### Search among crystals that contain cobalt for a specified bulk modulus

This entry records the search for a crystal, among 12 crystals that contain cobalt, with a bulk modulus of 126.6 GPa, within 3.0 GPa. The bulk modulus is calculated with GFN1-xTB in tblite 0.8.0, one candidate at a time. Previous calculations give the following values of the mean nearest-neighbour distance for the candidates.

| candidate | mean nearest-neighbour distance (Å) |
|---|---|
| CoRu7 (Amm2) | 2.6306 |
| CoSi (P2_13) | 2.3799 |
| Co3IrSi4 (R3) | 2.4003 |
| Co2Ni2Si3Ge (Pm) | 2.3410 |
| Co6NiPtSi8 (R3) | 2.3706 |
| Co6PdPtSi8 (R3) | 2.4029 |
| Co3RhSi4 (R3) | 2.4010 |
| Co2Ni2Si3Ge (P1) | 2.3368 |
| CoSi2 (fluorite) | 2.3709 |
| Co3PdSi4 (R3) | 2.4095 |
| Co3PtSi4 (Pm) | 2.3569 |
| Co3PdSi4 (Pm) | 2.3579 |

Previous results for crystals that contain cobalt suggest that the bulk modulus is mostly higher when the mean nearest-neighbour distance is larger, and the candidates are chosen accordingly.

The initial calculation, for Co6NiPtSi8, returns 155.2 GPa. That is too high, so the next candidate has a smaller mean nearest-neighbour distance: Co2Ni2Si3Ge (P1), at 2.3368 Å. It gives 124.5 GPa. This crystal therefore meets the target of 126.6 GPa within the tolerance and is the one sought.